To find which of 8 crystals of space group R3m reaches a volume per atom of 18.7 Å³ within 0.5 Å³, we ran PBE calculations in VASP, one candidate at a time.

We used the known mean atomic mass of the candidates, listed here.

```
candidate    mean atomic mass (u)
CsScPBr                     72.19
InFeCo4NiSb                 73.36
ScAlO3                      23.99
In2TeC                      92.31
YSc2Al2P5                   38.77
CdPtAs2                    114.33
CsLiTa2O6                   59.77
Ga4CdAs4Se                  77.00
```

The choice followed earlier results for crystals of space group R3m, in which a higher mean atomic mass was mostly accompanied by a larger volume per atom.

The search began with CsScPBr. Its volume per atom was 30.3 Å³. Too high. The next candidate, ScAlO3, had a lower mean atomic mass of 23.99 u and came out at 10.6 Å³. The last two results, on a straight line, pointed to a mean atomic mass of about 43.81 u. Among those left, YSc2Al2P5 (38.77 u) was nearest. Its result was 18.6 Å³. That matched the target of 18.7 Å³, and no further crystals were checked.